For Zr2HfTiO8 (I-42m), the biaxial strain in the (001) plane is sought that yields a density of 6.712 g/cm³, with a tolerance of 0.010 g/cm³. Answers are obtained from PBEsol calculations carried out with VASP. Runs could be performed exclusively at 0, +0.75, +1.5 and +2.25 %, and no intermediate settings were considered.

An initial calculation at +2.25 % yields 6.646 g/cm³.

The value obtained so far is too low. Since stretching a crystal usually lowers its density, the next run used +1.5 %, which gave 6.716 g/cm³.

The value thus meets the target of 6.712 g/cm³ within the stated tolerance, and the search ends here after two runs.